Adjusting share of Si replaced by Sn to reach a target volume per atom in Si (diamond)

Using MACE-MPA-0 in MACE 0.3.16, runs on Si (diamond) are made at several values of share of Si replaced by Sn until the volume per atom comes to 29.40 Å³, within 0.80 Å³. It should be recorded that runs were possible at 0, 12.5, 50, 75 and 100 % and at no other settings.

The series began at 50 %, with a result of 27.29 Å³. As the value is too low and the direction is not yet known, a second point was calculated at 75 %. The result was 31.07 Å³. No available setting gives a result within the tolerance. The two settings on either side of the target of 29.40 Å³ are 50 % and 75 %, and the closer of them is 75 %, which gave 31.07 Å³. Linear interpolation between their results indicates a setting of about 64 %.